**Finding the pressure that gives ZrCo6SiGe5 (P6mm) a target lattice parameter a**

This workflow looks for the pressure that brings the lattice parameter a of ZrCo6SiGe5 (P6mm) to 4.92 Å, with a tolerance of 0.01 Å. The calculations use PBEsol in VASP. Only the settings 0, 2.5, 5 and 10 GPa can be computed.

The search starts at 0 GPa, where the result is 4.96 Å. Because pressure usually shortens the lattice parameters, and the value so far is too high, the workflow moves to 2.5 GPa. This run gives 4.94 Å.

The last two results define a straight line that reaches the target at about 5.0 GPa. Since the closest setting available is 5 GPa, the next run uses it and gives 4.92 Å. This result is within the tolerance, so the search ends here.